This section searches 11 crystals of three elements for a bulk modulus of 172.7 GPa ± 8.0 GPa. Calculations use LDA in the unnamed plane-wave code, one candidate at a time.

For each candidate, the mean nearest-neighbour distance from earlier calculations is listed below.

| candidate | structure | mean nearest-neighbour distance (Å) |
|---|---|---|
| YAl3N4 | Pm-3m | 2.160 |
| Na2BrCl | R-3m | 2.789 |
| Sc2CoSn | P4/mmm | 2.747 |
| Ba3HfO5 | I4/mcm | 2.257 |
| SrSeS | Cc | 2.521 |
| LiCoO2 | R-3m | 1.928 |
| ZrNb3O8 | Cmmm | 2.017 |
| Al3BP4 | P-43m | 2.147 |
| In4SbN3 | P-43m | 2.269 |
| YTaC2 | R-3m | 2.278 |
| Sc3TiN4 | Pm-3m | 2.177 |

The choice of the next candidate follows a trend seen in earlier results for crystals of three elements: a larger mean nearest-neighbour distance mostly comes with a lower bulk modulus.

The search starts with Al3BP4, which gives 104.0 GPa.

Below target. A candidate with a smaller mean nearest-neighbour distance is taken: LiCoO2, mean nearest-neighbour distance = 1.928 Å, giving 173.2 GPa.

The crystal sought has been found, after two runs.